**Worked example: tuning the band gap of BaAlBO3F2 (P-62c) through the strain along [0001] under uniaxial stress**

Problem: at which strain along [0001] under uniaxial stress does the band gap of BaAlBO3F2 (P-62c) reach 7.14 eV, within 0.01 eV? We answer this with r2SCAN calculations in VASP. Calculations are available only at the following settings: -1.5, -0.75, 0, +0.75 and +1.5 %.

At 0 %, the first result is 7.23 eV. The value is too high, but one result does not show the direction. A second run at -1.5 % gives 7.34 eV. The linear estimate from the last two runs is about +1.23 %. Taking the nearest setting, +1.5 %, we find 7.12 eV. With the target between the values for 0 % and +1.5 %, we choose +0.75 % in between and find 7.18 eV. The settings +0.75 % and +1.5 % are neighbours, and the target of 7.14 eV lies between their results, yet neither result is close enough. The nearer one is +1.5 %, with 7.12 eV. A straight line between the two results reaches the target at about +1.25 %.